At which strain along [110] under uniaxial stress does the minimum direct gap of Hf4Zn3SnO12 (Im-3) reach 3.584 eV, within 0.007 eV? We answered this with calculations using LDA in SIESTA 5.4.2. The geometries used here come from earlier relaxations with PBEsol. Calculations are available only at 0, +0.8, +1.6 and +2.4 %, so the answer is limited to these settings.

Starting at 0 %, we obtain 3.733 eV. With the first run at an extreme setting giving too high a value, there was only one way to go, and +1.6 % was run next, giving 3.639 eV. A linear estimate from the last two runs points to about +2.54 %. We used +2.4 %, as near to this as possible, and found 3.589 eV. The result falls within the tolerance, so no further runs are needed. In total the search took three runs.